At what strain along [111] under uniaxial stress does the density of BP (zinc blende) come to 2.937 g/cm³, to within 0.006 g/cm³? I looked for it with r2SCAN, run in the unnamed plane-wave code. The runs are limited to -1.5, 0, +1.5 and +3 %.

At 0 %, the first result is 2.973 g/cm³. Right now the value is too high. Since stretching a crystal usually lowers its density, I moved to +3 %. The value there is 2.898 g/cm³.

From the last two runs, a linear estimate gives about +1.4 %. The closest available choice is +1.5 %. The result there is 2.935 g/cm³. This is close enough to 2.937 g/cm³. The search ends after three runs.